We search 13 crystals of space group Pm that contain phosphorus for a formation energy of −0.185 eV/atom, within 0.030 eV/atom, calculating one candidate after another with SevenNet-l3i5 as implemented in SevenNet.

For reference, the following table lists the mean nearest-neighbour distance of each candidate, taken from earlier calculations.

<table>
<tr><th>candidate</th><th>mean nearest-neighbour distance (Å)</th></tr>
<tr><td>Mn3FeCo4P4</td><td>2.2394</td></tr>
<tr><td>Ga3In5Sb5P3</td><td>2.6014</td></tr>
<tr><td>Ga4In2Sb5P</td><td>2.6075</td></tr>
<tr><td>Mn3FeP4</td><td>2.2520</td></tr>
<tr><td>Al3InPN3</td><td>1.9787</td></tr>
<tr><td>Al2GaIn5Sb5P3</td><td>2.5977</td></tr>
<tr><td>FeRuSiP</td><td>2.3095</td></tr>
<tr><td>NbSb2PO10</td><td>1.8184</td></tr>
<tr><td>Al4PN3</td><td>1.9571</td></tr>
<tr><td>MgZnPI</td><td>2.4870</td></tr>
<tr><td>Ga4In2SbAs4P</td><td>2.4990</td></tr>
<tr><td>Ga4PN3</td><td>2.0090</td></tr>
<tr><td>Ga4Sb2AsP</td><td>2.4794</td></tr>
</table>

Among crystals of space group Pm that contain phosphorus, earlier results indicate that the mean nearest-neighbour distance and the formation energy tend to rise together. This is used to guide the choice.

1. First up is Ga4PN3, which gives −0.252 eV/atom.
2. That is too low, so we turn to a crystal with a larger mean nearest-neighbour distance: Mn3FeCo4P4, whose mean nearest-neighbour distance is 2.2394 Å. It gives −0.639 eV/atom.
3. The outcome for Mn3FeCo4P4 runs against the rule of thumb, so the mean nearest-neighbour distance cannot be all that matters. We proceed with the remaining candidates. Since the result is below the target, the next candidate should have a larger mean nearest-neighbour distance. We pick Ga4In2SbAs4P (2.4990 Å), which gives −0.274 eV/atom.
4. The last two results, joined by a straight line, suggest a mean nearest-neighbour distance of about 2.5623 Å. The closest remaining match is Al2GaIn5Sb5P3, with 2.5977 Å, giving −0.181 eV/atom.

This crystal fits the target of −0.185 eV/atom, which ends the search.